Question: at which share of Si replaced by Zn does the lattice parameter a of Zr2TiPtSi4 (Pm) reach 5.262 Å, within 0.010 Å? Calculations with PBE in VASP answer it. Settings are limited to 0, 6.25, 12.5 and 25 %.

First run at 6.25 %: 5.093 Å. This is below the target. With a single run the direction is unclear, so 12.5 % is tried next: 5.193 Å. The last step moved toward the target but fell short, so the next run is at 25 %, further on. It gives 5.267 Å. That is close enough to the target of 5.262 Å, and the search stops after three runs.